I search 11 crystals that contain calcium for a longitudinal speed of sound of 6.90 km/s, within 0.10 km/s, calculating each candidate in turn with PBEsol in Quantum ESPRESSO. I list below the known mean nearest-neighbour distance of the candidates, as obtained in earlier calculations.

```json
[
  {"candidate": "SrCaZnN2 (Cmcm)", "mean nearest-neighbour distance (Å)": 2.07},
  {"candidate": "CaCuO2 (P4/mmm)", "mean nearest-neighbour distance (Å)": 2.05},
  {"candidate": "CaMgC2O6 (R-3)", "mean nearest-neighbour distance (Å)": 1.48},
  {"candidate": "Ca2AuP (Heusler)", "mean nearest-neighbour distance (Å)": 3.05},
  {"candidate": "Ca2BrN (R-3m)", "mean nearest-neighbour distance (Å)": 2.59},
  {"candidate": "CaPbF4 (P4/mmm)", "mean nearest-neighbour distance (Å)": 2.41},
  {"candidate": "Ca3GeSe4 (Pm-3m)", "mean nearest-neighbour distance (Å)": 2.90},
  {"candidate": "CaPd (CsCl type)", "mean nearest-neighbour distance (Å)": 3.00},
  {"candidate": "CaCd2Sb2 (P-3m1)", "mean nearest-neighbour distance (Å)": 2.93},
  {"candidate": "SrCaPd4P4 (Cmmm)", "mean nearest-neighbour distance (Å)": 2.49},
  {"candidate": "Ca2Si (antifluorite)", "mean nearest-neighbour distance (Å)": 3.07}
]
```

For crystals that contain calcium, earlier results link a larger mean nearest-neighbour distance to a lower value of longitudinal speed of sound in most cases. I pick candidates with this in mind.

1. My first run is for Ca2BrN, and the result is 5.57 km/s.
2. The result is below the target. Next is CaCuO2, with a smaller mean nearest-neighbour distance of 2.05 Å, which gives 6.87 km/s.

With this crystal the search is complete after two runs.